Which of these 13 films that contain iodine comes to a surface energy of 0.37 J/m², within 0.01 J/m²? Each is calculated in turn with PBEsol using GPAW 26.7.0. The table lists the mean nearest-neighbour distance of every candidate, taken from earlier calculations.

| candidate | crystal structure | film | mean nearest-neighbour distance (Å) |
|---|---|---|---|
| InI(001) | Cmcm | 9.4 Å | 3.16 |
| MgZnPI(11-20) | P3m1 | 6.4 Å | 2.40 |
| LuCuIN(11-20) | P3m1 | 7.4 Å | 2.12 |
| CsBaI3(010) | Pnma | 10.5 Å | 3.42 |
| CsICl2(10-10) | R-3m | 7.2 Å | 2.77 |
| Cd2PI(11-20) | P3m1 | 8.7 Å | 2.56 |
| Li3ICl2(100) | I4/mmm | 7.8 Å | 2.49 |
| CsI(110) | CsCl type | 12.7 Å | 3.86 |
| Cs2NaScI6(110) | Fm-3m | 12.6 Å | 3.09 |
| Mg2AsI(11-20) | R3m | 8.8 Å | 2.59 |
| LiI(110) | rock salt | 17.0 Å | 2.85 |
| RbI(110) | CsCl type | 15.4 Å | 3.74 |
| NaI(110) | rock salt | 11.3 Å | 3.13 |

Within films that contain iodine, earlier results link a larger mean nearest-neighbour distance to a lower surface energy in most cases. This points the search to the next candidate.

The first candidate is Mg2AsI(11-20), with a surface energy of 0.30 J/m².

This is too low, so a crystal with a smaller mean nearest-neighbour distance is next: MgZnPI(11-20), with 2.40 Å. It gives 0.37 J/m².

Its value matches the target of 0.37 J/m² within the tolerance, so this is the crystal the search looked for.